The task is to locate the strain along the line at right angles to a shortest lattice vector under uniaxial stress for which the minimum direct gap of WTe2 (single layer) equals 1.29 eV, with a tolerance of 0.01 eV. All runs use PBEsol in VASP. Calculations are available only at -1.6, -0.8, 0, +0.8 and +1.6 %, so the question can be answered only for these settings.

A first calculation is made at +1.6 % and gives 1.12 eV.

Because the opening run at the extreme end of the range already produced a value below the target, the search could move in one direction only. At 0 % the result was 1.20 eV.

Drawing a straight line through the two most recent results puts the target near -1.80 %. The closest setting that can be used, -1.6 %, yields 1.29 eV.

In total three runs were needed, as this result falls within the tolerance.